For AlH3 (R-3c), we look for the pressure that brings the volume per atom to 7.87 Å³, within 0.05 Å³. Each run uses r2SCAN in VASP 6.6.1. The settings we can actually compute are 0, 1.5, 3 and 4.5 GPa, and that is the full list.

Our first try is at 1.5 GPa, and it comes out at 7.96 Å³. Right now we are too high. Here the physics helps: pressure lowers the volume per atom. That points us to 4.5 GPa, which gives 7.50 Å³. We now have the target between 1.5 GPa and 4.5 GPa, so the next run is at 3 GPa. It gives 7.71 Å³. The target of 7.87 Å³ falls between the results for 1.5 GPa and 3 GPa, two neighbouring settings, but neither result lands within the tolerance. The closer one is 1.5 GPa, at 7.96 Å³. If we draw a straight line between the two results, it reaches 7.87 Å³ at about 2.0 GPa.